## Searching point defects in crystals that contain copper for a target change in volume per atom

Among 8 point defects in crystals that contain copper, the question is which has a change in volume per atom of −1.258 %, within 0.100 %. To answer it, candidates are calculated in turn with optPBE-vdW in VASP.

Previous calculations provide the distance to the site's neighbours of each candidate. They are listed in the table below.

<table>
<tr><th>candidate</th><th>crystal structure</th><th>defect</th><th>mean distance to neighbours (Å)</th></tr>
<tr><td>CuIrGeS4</td><td>Imma</td><td>Si-doped, cell of 28 atoms</td><td>2.3653</td></tr>
<tr><td>CuBS2</td><td>I-42d</td><td>Ag-doped, cell of 40 atoms</td><td>2.4591</td></tr>
<tr><td>HfCu2Te3</td><td>C2/m</td><td>Ag-doped, cell of 24 atoms</td><td>2.8897</td></tr>
<tr><td>Cu2ZnSnSe4</td><td>I-42m</td><td>25% Ge</td><td>2.5188</td></tr>
<tr><td>CuAgHgGeTe4</td><td>I-4</td><td>Ga-doped, cell of 32 atoms</td><td>2.6831</td></tr>
<tr><td>Ga3CuAs2Te2</td><td>P-4m2</td><td>S-doped, cell of 32 atoms</td><td>2.5482</td></tr>
<tr><td>MgCu2SiS4</td><td>Pmn2_1</td><td>B-doped, cell of 32 atoms</td><td>1.9633</td></tr>
<tr><td>Mg2GaCuSe4</td><td>I-42m</td><td>As-doped, cell of 40 atoms</td><td>2.5096</td></tr>
</table>

To choose among the candidates, we use what earlier results for point defects in crystals that contain copper show: a larger distance to the site's neighbours mostly comes with a larger change in volume per atom.

1. The first calculation, for B-doped MgCu2SiS4, gives a change in volume per atom of −2.348 %.
2. The value is too low. A larger distance to the site's neighbours should help, so Ag-doped CuBS2 (2.4591 Å) is next. Its result is 1.434 %.
3. Since the result lies above the target, we turn to a crystal with a smaller distance to the site's neighbours. This is Si-doped CuIrGeS4, at 2.3653 Å, and it gives −1.246 %.

With this result the search is complete, and this is the crystal that was looked for.